In search of the right strain along [11-20] under uniaxial stress: the density of Sb2Te (P-3m1)

For Sb2Te (P-3m1), I searched for the strain along [11-20] under uniaxial stress that sets its density to 6.458 g/cm³, within 0.004 g/cm³, using r2SCAN+D3(BJ) in the unnamed code. I could only run the calculations at -3, -1.5, 0, +1.5 and +3 %, so the answer has to come from those settings.

My first run, at 0 %, gives 6.476 g/cm³.

So far the value was too high. It is well established that stretching a crystal usually lowers its density, so the next setting to try was +1.5 %, and it gave 6.457 g/cm³. This is within the tolerance, so the search is over.